Tuning the volume per atom of TaPt2Si (Pmc2_1) by strain along [001] under uniaxial stress

To find the strain along [001] under uniaxial stress at which the volume per atom of TaPt2Si (Pmc2_1) comes to 16.092 Å³ within 0.010 Å³, we ran PBE calculations in the unnamed code. Only the settings -0.75, 0, +0.75 and +1.5 % were available for the runs.

We started at 0 %, which gave 15.949 Å³. Because stretching a crystal usually gives it more volume and the last result was too low, the next setting followed directly: +0.75 %. Its run gave 16.017 Å³. The last two runs, joined by a straight line, pointed to about +1.58 %. The next run was at +1.5 %, the nearest available setting, and gave 16.087 Å³. The target was met at +1.5 % with 16.087 Å³.